# Finding the strain along [001] under uniaxial stress that gives MnCoNi6 (P4/mmm) a chosen volume per atom

Our task is to find the strain along [001] under uniaxial stress at which MnCoNi6 (P4/mmm) has a volume per atom of 11.196 Å³, within 0.006 Å³. Calculations with MEAM, run in LAMMPS, will answer it. Only the settings -2, -1, 0, +1 and +2 % are open to calculation, and no values in between can be tried.

The search opens with a run at -1 %, which gives 11.110 Å³. So far the value is too low. Physics gives a clear hint here: stretching a crystal usually gives it more volume. Following that hint, we move to +1 % and obtain 11.166 Å³. By a straight-line estimate from the two latest runs, we need about +2.1 %. The closest setting is +2 %, which gives 11.198 Å³. That is close enough to the target of 11.196 Å³, so we stop.